Among 11 crystals that contain scandium, which one reaches a band gap of 0.58 eV, within 0.10 eV? Candidates are calculated one by one with optB88-vdW in VASP. All calculations start from structures already relaxed with PBEsol.

The mean atomic mass is already known for every candidate, as listed below.

\begin{tabular}{lr}
\hline
candidate & mean atomic mass (u) \\
\hline
Sc2O3 (R-3) & 27.58 \\
Ba2ScNbO6 (P4/mmm) & 50.85 \\
ScAlInN3 (P3m1) & 38.13 \\
ScInTe2H2 (Pmm2) & 69.50 \\
ScBiO3 (Pnma) & 60.39 \\
Sc2Ge3Te3Se3 (C2/m) & 84.32 \\
ScGaCu2O4 (P-6m2) & 38.22 \\
ScAlGaN3 (I4mm) & 30.61 \\
Sc5InN6 (C2/m) & 35.30 \\
ScAlO3 (Pnma) & 23.99 \\
ScGaCu2O4 (P-3m1) & 38.22 \\
\hline
\end{tabular}

Earlier results for crystals that contain scandium show that those with a higher mean atomic mass mostly have a smaller band gap, which helps guide the choice. The first candidate is ScAlGaN3, and its band gap comes out as 0.85 eV. Too high. Moving to a higher mean atomic mass, the next candidate is Sc5InN6 at 35.30 u, giving 0.55 eV. This crystal matches 0.58 eV within tolerance, which ends the search.